The aim is to find the pressure at which the lattice parameter c of Al2CO (P-6m2) reaches 4.003 Å, within 0.002 Å. Calculations with LDA in CP2K are used. The available settings are limited to 0, 3, 6 and 9 GPa.

Starting at 0 GPa, the result is 4.018 Å. The current value is too high, and pressure usually shortens the lattice parameters. The search therefore moves to 6 GPa, which yields 3.986 Å. A straight line through the last two runs reaches the target at about 2.8 GPa. The nearest available setting, 3 GPa, gives 4.002 Å. The result is within tolerance, which ends the search after three runs.